The aim is to find the strain along [001] under uniaxial stress at which the density of Hf2GeN4 (I-42d) reaches 9.082 g/cm³, within 0.010 g/cm³. This is determined by calculations with PBEsol in the unnamed plane-wave code. Results may be obtained at -2.4, -1.2, 0, +1.2 and +2.4 %, but not at intermediate or other settings.

The initial run is made at 0 % and gives 9.160 g/cm³.

At this stage the result was too high. It is known that stretching a crystal usually lowers its density. Accordingly, the search moved to +1.2 %, where the calculated value was 9.105 g/cm³.

The direction was correct, though the step was too small. At +2.4 %, further along, the result is 9.051 g/cm³.

Between the adjacent settings +1.2 % and +2.4 % the calculated value passes the target of 9.082 g/cm³, but neither result is within the tolerance. Interpolating linearly gives an estimated setting of about +1.7 %. The closest result obtained is that for +1.2 %, 9.105 g/cm³.

The following table gives all runs in order of execution.

| strain (%) | density (g/cm³) |
|---|---|
| 0 | 9.160 |
| 1.2 | 9.105 |
| 2.4 | 9.051 |